The task is to pick from 12 crystals that contain indium one whose Debye temperature is 183.8 K, to within 10.0 K. I run PET-OMAD-S calculations in UPET 0.3.1 for one candidate after another. Known in advance is the mean atomic mass of each candidate, as follows.

| candidate | mean atomic mass (u) |
|---|---|
| ZrInCu2 (Heusler) | 83.28 |
| InAu2Sn (P-6m2) | 156.87 |
| AlIn3Sb3As (Amm2) | 101.46 |
| Al2In3Sb3N2 (Imm2) | 79.17 |
| Al2GaInSb3As (Pm) | 84.84 |
| GaInBiAs (Pmm2) | 117.11 |
| Ga3In4BSb8 (P3m1) | 103.33 |
| HfInAu (half-Heusler) | 163.43 |
| GaInSe2 (P4/mmm) | 85.62 |
| YSc2InN4 (I4/mmm) | 43.71 |
| GaIn3Sb3As (Amm2) | 106.80 |
| AlGaIn3N5 (Cm) | 51.12 |

In earlier results for crystals that contain indium, the Debye temperature is mostly lower when the mean atomic mass is higher. This tells me which candidate to try.

1. I start with AlIn3Sb3As, whose Debye temperature comes out as 211.9 K.
2. The result is above the target. Next I try GaIn3Sb3As, whose mean atomic mass is higher (106.80 u), and obtain 203.5 K.
3. The value is too high, so the next candidate is GaInBiAs, with a higher mean atomic mass of 117.11 u. It yields 180.1 K.

That matches the target of 183.8 K within the tolerance, so I stop here.